Goal: an ionisation energy of 4.69 eV (tolerance 0.06 eV) among 11 films that contain sulfur. Method: LDA in GPAW, one candidate per run. The geometries come from a prior relaxation with PBE. For each candidate, the band gap from earlier calculations is as follows.

| candidate | crystal structure | film | band gap (eV) |
|---|---|---|---|
| Zn3TeS2(10-10) | – | 10 Å, Te at the surface | 0.686 |
| CdHgS2(11-20) | – | 8 Å, S at the surface | 1.042 |
| ZnHg2SeS2(11-20) | P3m1 | 8.3 Å | 0.921 |
| Cd2SeS(11-20) | R-3m | 4.0 Å | 0.972 |
| NaS(10-10) | P-62m | 17.7 Å | 0.205 |
| SnPbSeS(11-20) | R3m | 8.5 Å | 0.972 |
| MgCdSeS(11-20) | P3m1 | 8.4 Å | 1.958 |
| CdS(110) | zinc blende | 4.2 Å | 1.932 |
| Ca2Zn2SeS3(11-20) | P3m1 | 4.2 Å | 2.609 |
| Cd3Te2S(100) | I-4m2 | 9.1 Å | 1.059 |
| Cd3TeSeS(010) | Cm | 8.8 Å | 1.281 |

Earlier results for films that contain sulfur show that those with a larger band gap mostly have a higher ionisation energy. I use this to guide the choice.

1. My first calculation was for Cd3TeSeS(010). It gave 5.87 eV.
2. The result is above the target. Next came Zn3TeS2(10-10), with a smaller band gap of 0.686 eV, which gave 4.67 eV.

That matches the target of 4.69 eV within the tolerance, so this is the crystal I was after.